## A search among crystals that contain molybdenum for a given maximum zone-centre phonon frequency without LO shift

Which of 12 crystals that contain molybdenum has a maximum zone-centre phonon frequency without LO shift of 1001 cm⁻¹, to within 30 cm⁻¹? To answer this, candidates are calculated one after another with PBEsol, using SIESTA. Earlier calculations provide the mean nearest-neighbour distance for every candidate, as set out in the following table.

```
candidate                  mean nearest-neighbour distance (Å)
Re2MoSeO12 (P4mm)                                       1.7867
PtMo (WC type)                                          2.7608
MoSO (half-Heusler)                                     2.3664
TiMo (Cmmm)                                             2.6510
AgMoO3 (cubic perovskite)                               2.0981
AgMo3 (Cu3Au type)                                      2.7943
NbMoN2 (P-3m1)                                          2.1823
TiNb2MoN4 (P3m1)                                        2.1681
NaMo3O9 (P6/mmm)                                        1.9653
HfMoN2 (P-3m1)                                          2.2106
AgMo (Cmmm)                                             2.6375
TiMoN2 (P-3m1)                                          2.1312
```

For crystals that contain molybdenum, a larger mean nearest-neighbour distance has mostly been accompanied by a lower maximum zone-centre phonon frequency without LO shift in earlier results. This relation is used to direct the search.

The first candidate is NbMoN2, whose maximum zone-centre phonon frequency without LO shift comes out as 612 cm⁻¹. The last result is too low, so a crystal with a smaller mean nearest-neighbour distance was taken next: Re2MoSeO12, with a mean nearest-neighbour distance of 1.7867 Å. It gave 1022 cm⁻¹. The calculation for Re2MoSeO12 gave 1022 cm⁻¹, which meets the target. This completes the search after two runs.